The target is a formation energy of -0.8231 eV/atom ± 0.1000 eV/atom. Among 10 crystals of space group P4/mmm, candidates are calculated one by one using PBEsol (VASP).

Previously calculated mean nearest-neighbour distances for all candidates are as follows.

| candidate | mean nearest-neighbour distance (Å) |
|---|---|
| Ca2FeNiO6 | 1.99 |
| Li5AgSO2 | 2.01 |
| Ba2TaFeO6 | 2.13 |
| SrMg2Pb | 3.28 |
| Mg2ZnGeO4 | 2.19 |
| YGaN2 | 2.30 |
| LaLuSc2O6 | 2.15 |
| CoCu5 | 2.49 |
| Al8NiCuMo2 | 2.54 |
| InAs | 2.84 |

Candidates are ordered using a trend found earlier for crystals of space group P4/mmm, in which a larger mean nearest-neighbour distance mostly goes with a higher formation energy. For SrMg2Pb, the first candidate, the calculated formation energy is -0.1175 eV/atom. Since the result is too high, the next candidate has a smaller mean nearest-neighbour distance. InAs, with 2.84 Å, gives 0.1505 eV/atom. The rule of thumb fails for InAs, showing that mean nearest-neighbour distance is an incomplete guide. Further candidates are evaluated. The next candidate, CoCu5, has a smaller mean nearest-neighbour distance of 2.49 Å, chosen because the last result was too high. Its result is 0.0662 eV/atom. The next candidate, Mg2ZnGeO4, has a smaller mean nearest-neighbour distance of 2.19 Å, chosen because the last result was too high. Its result is -1.8529 eV/atom. A straight line through the last two results places the target at a mean nearest-neighbour distance of about 2.35 Å. The closest remaining candidate is YGaN2 (2.30 Å), which gives -0.7872 eV/atom. With this result, the crystal matching the target of -0.8231 eV/atom is found.